Which of these 10 crystals of four elements reaches a formation energy of −1.4281 eV/atom, within 0.0800 eV/atom? Candidates are calculated singly with PBEsol in SIESTA.

The mean atomic mass of each candidate is already known:

```
candidate   structure  mean atomic mass (u)
ZrRu2PbO6      P4/mmm                    60
Ca2NbFeO6      P4/mmm                    32
ZnBe2CdO4          Pm                    32
NaLaZr2O6        Imm2                    44
Mg3ZnSi2O8       R-3m                    23
Li2TaNbO6        Pmm2                    38
Ba3RuSn2O9      P-3m1                    60
NiAgAsCl          R3m                    69
AlGaCu2S4       I-42m                    44
RbKZn2F6       P4/mmm                    37
```

For crystals of four elements, earlier results show that those with a higher mean atomic mass mostly have a higher formation energy, so the choice follows mean atomic mass.

First, Ca2NbFeO6. Its formation energy comes out as −2.6403 eV/atom. Too low, so the next pick has a higher mean atomic mass: NaLaZr2O6, 44 u, giving −3.4233 eV/atom. With NaLaZr2O6, the result departs from the target despite the rule of thumb. Mean atomic mass is therefore not everything, and we proceed. To bring the value up, we choose a higher mean atomic mass. NiAgAsCl has 69 u and gives −0.1510 eV/atom. The result is above the target, so we move to a lower mean atomic mass and take ZrRu2PbO6, at 60 u. Result: −1.3728 eV/atom. Its value matches −1.4281 eV/atom within the tolerance, so this is the crystal looked for.